Here's the question. At what pressure does the lattice parameter a of AlInAsP (Pmm2) reach 4.085 Å, within 0.002 Å? We answer it with PBE calculations in Quantum ESPRESSO 7.5. Runs are possible at 0, 0.5, 1 and 1.5 GPa. That's the full list.

We start at 0 GPa. That gives 4.107 Å.

Our value is too high. Because pressure usually shortens the lattice parameters, the next step is 1 GPa. It gives 4.086 Å. That is close enough to 4.085 Å. The search is done after two runs.